## Searching over the biaxial strain in the (0001) plane for a wanted density in SrTiNi2Bi2 (R3m)

At which biaxial strain in the (0001) plane does the density of SrTiNi2Bi2 (R3m) reach 7.868 g/cm³, within 0.010 g/cm³? Calculations with MACE-MPA-0 in MACE 0.3.16 should answer this. Only a fixed set of settings can be run here: -1.6, -0.8, 0, +0.8 and +1.6 %.

The search begins at 0 %, with a result of 7.956 g/cm³. The value so far is too high. Since stretching a crystal usually lowers its density, the next setting to try is +0.8 %. It gives 7.895 g/cm³. The last step helped but fell short, so we go on to +1.6 %, which gives 7.834 g/cm³. No setting meets the target. +0.8 % and +1.6 % are neighbours, and 7.868 g/cm³ lies between their results, but neither is within the tolerance. The closest is +0.8 %, at 7.895 g/cm³. A straight line between the two reaches 7.868 g/cm³ at about +1.15 %.